Calculations with r2SCAN in VASP 6.6.1 are used to search 13 crystals that contain zinc for one whose formation energy comes to −1.99 eV/atom, allowing a deviation of 0.08 eV/atom, with one candidate calculated at a time. The table below gives the mean nearest-neighbour distance of the candidates, taken from earlier calculations.

```
candidate   structure  mean nearest-neighbour distance (Å)
ZnHgPbSe3        P3m1                                 2.63
MgZnAg           Cmcm                                 2.62
Zn3CdSe4        P-43m                                 2.49
ZnHg5Te6         P31m                                 2.77
ZnCuS2          P-4m2                                 2.27
Ti3Zn2O8         R-3m                                 1.95
ZnGa4CdO8       F-43m                                 2.00
ZnCdSn2As4        I-4                                 2.54
Zn2Hg3Te5        Imm2                                 2.72
Cu2ZnSnS4        Ama2                                 2.30
Zn5PbSe6         P3m1                                 2.49
ZnCu2PbS4        Ama2                                 2.34
Zn3Sb2          Pn-3m                                 2.72
```

Among crystals that contain zinc, a larger mean nearest-neighbour distance has mostly gone together with a higher formation energy in earlier results, which provides a guide for the search.

The search opens with ZnCuS2, for which the formation energy comes to −0.58 eV/atom. The result lies above the target, so the next candidate should have a smaller mean nearest-neighbour distance. This is Ti3Zn2O8, whose mean nearest-neighbour distance is 1.95 Å, and it yields −2.77 eV/atom. A linear estimate from the two latest results gives a mean nearest-neighbour distance of about 2.06 Å for the target, and ZnGa4CdO8, which at 2.00 Å comes nearest among the remaining crystals, gives −1.95 eV/atom. It follows that this is the crystal being looked for, found after three runs.